## Strain along [001] under uniaxial stress needed for a given minimum direct gap in AgBiO2 (C2/m)

For AgBiO2 (C2/m), the strain along [001] under uniaxial stress is sought at which the minimum direct gap comes to 1.797 eV (within 0.009 eV). The runs use PBEsol in GPAW 26.7.0. The accessible settings are limited to -1.2, 0, +1.2 and +2.4 %.

A first run at 0 % yields 1.856 eV.
The result exceeds the target. A second run, at −1.2 %, shows the direction and gives 1.802 eV.
This lies within the tolerance of the target, so no further run is needed. Total: two runs.